**Selecting from crystals of space group I-4 by band gap**

Among 8 crystals of space group I-4, the search looks for a band gap of 1.866 eV, within 0.200 eV. Each candidate receives its own calculation with r2SCAN in the unnamed plane-wave code.

The following table gives the volume per atom of each candidate from earlier calculations.

```
candidate   volume per atom (Å³)
InTlTeS4                   27.35
Si5GeN8                     9.82
BeAg2GeS4                  19.76
Tl2CuAgTe4                 33.34
ScPO4                      21.68
Zn2GePbP4                  21.82
In2AgAuS4                  24.38
TiZnCuAgS4                 20.22
```

Among crystals of space group I-4, a larger volume per atom mostly goes with a smaller band gap, according to earlier results. The search uses this to choose candidates.

1. A calculation for In2AgAuS4, the first candidate, gives a band gap of 0.248 eV.
2. The value is too low, so BeAg2GeS4, with a smaller volume per atom of 19.76 Å³, comes next and gives 1.963 eV.

This matches the target of 1.866 eV, and the search ends after two runs.